Using PET-OMAD-S in UPET, we searched for the strain along [100] under uniaxial stress giving a density of 5.020 g/cm³ for Si4GeSn2C5 (Pm), to within 0.005 g/cm³. Only the settings -2.4, -1.2, 0, +1.2 and +2.4 % were accessible to the calculations.

Starting at 0 %, we obtained 5.041 g/cm³. The result so far was too high. It is known that stretching a crystal usually lowers its density, so +2.4 % was chosen next and gave 4.996 g/cm³.

Following a straight line through the previous two runs to about +1.1 %, we ran at the nearest setting, +1.2 %, and obtained 5.019 g/cm³. That met the target. The final setting was +1.2 %, giving 5.019 g/cm³, after three runs.